### Screening crystals of 5 elements for a target effective hole mass

The search covers 14 crystals of 5 elements, looking for one with an effective hole mass of 1.819 mₑ, within 0.100 mₑ. Each candidate is calculated separately with LAK in VASP. These calculations start from structures that had already been relaxed with r2SCAN. Earlier calculations supply one number per candidate, the band gap:

```
candidate       structure  band gap (eV)
AlGaInAsP2             Cm           1.82
BaSrZrTiO6           Pmmm           2.91
PbBiSbS3O3             P1           0.89
SnH5CI3N2            Amm2           1.03
BaSrTiSnO6           Pmmm           3.32
Pb2BiSb3S6O6           P1           0.94
CdHg3Pb2Te4Se2         Cm           0.92
CsK3P2O6F2         Pmn2_1           4.89
Al2In2SbAs2P           Pm           0.88
MgCd4HgSe3S3           Cm           1.46
PbP2H5CI3            Amm2           1.26
LuYTaNbO8              P2           4.12
ZrSi2Ge4SnO16          Cm           3.17
CaMg4PbS6O24          P-3           5.60
```

Earlier results for crystals of 5 elements show that those with a larger band gap mostly have a larger effective hole mass. This guides the choice of the next candidate.

First up is MgCd4HgSe3S3, which gives 0.404 mₑ.

Since the result is too low, the search turns to BaSrZrTiO6, whose band gap is larger at 2.91 eV. Its result is 1.419 mₑ.

A straight-line estimate from the last two runs calls for a band gap of around 3.48 eV. Next comes BaSrTiSnO6, the nearest remaining candidate at 3.32 eV, which gives 1.224 mₑ.

The result for BaSrTiSnO6 moved away from the target, against the rule of thumb, so band gap is not all that counts. The search continues. Since the result is too low, the search turns to LuYTaNbO8, whose band gap is larger at 4.12 eV. Its result is 1.826 mₑ.

The value lies within the tolerance, which makes this crystal the answer to the search.